The question here is at which pressure the mean nearest-neighbour distance of Mn (bcc) reaches 2.3707 Å, within 0.0010 Å. We answer it with PBEsol calculations in Quantum ESPRESSO. The available settings are limited to 0, 3, 6 and 9 GPa.

The first calculation is done at 0 GPa. It comes out at 2.3884 Å.

Our current value is too high, and pressure usually brings the atoms closer together. The search therefore moves to 3 GPa, which gives 2.3797 Å.

A straight line through the last two runs reaches the target at about 6.1 GPa. The nearest setting available is 6 GPa, which gives 2.3712 Å.

The result falls within the tolerance, so the search is finished after three runs.

Here is a summary of all the runs above, kept in the order in which they were carried out.

```json
[
  {"pressure (GPa)": 0, "mean nearest-neighbour distance (Å)": 2.3884},
  {"pressure (GPa)": 3, "mean nearest-neighbour distance (Å)": 2.3797},
  {"pressure (GPa)": 6, "mean nearest-neighbour distance (Å)": 2.3712}
]
```